Search over strain along [1-100] under uniaxial stress for Co (hcp). Target mean nearest-neighbour distance: 2.4148 Å within 0.0010 Å. Each run is a PBEsol calculation in VASP 6.6.1. Calculations can be done for -2.4, -1.6, -0.8 and 0 % and for no other settings.

Starting point: 0 %. Result: 2.4346 Å. Stretching a crystal usually moves its atoms apart. The value so far is too high. So -1.6 % is tried next. It gives 2.4270 Å. Right direction, too short a step. Next: -2.4 %. Result: 2.4152 Å. This lies within the tolerance. The search ends.